Using the unnamed code with r2SCAN, we determined which biaxial strain in the (11-20) plane brings the electron mean free path at 300 K of TaB2 (P6/mmm) to 6.03 nm, allowing a deviation of 0.10 nm. Runs are available at -3, -2, -1 and 0 % and at no other settings.

We began at -1 %, which yields 6.27 nm. The value is too high. A further run at -3 % was needed to determine the direction of the trend, and gives 6.99 nm.

The last two values, joined by a straight line, point to about -0.3 %. Since 0 % is the closest available setting, it was used next and gives 5.64 nm. The search ends without a setting inside the tolerance. The results for -1 % and 0 %, which are neighbours in the list of available settings, bracket the target of 6.03 nm. The nearer result is that for -1 %, namely 6.27 nm, and a straight line between the two would meet the target at about -0.6 %.

The following table gives every run mentioned above, in the sequence in which the runs were carried out.

```
strain (%),electron mean free path at 300 K (nm)
-1,6.27
-3,6.99
0,5.64
```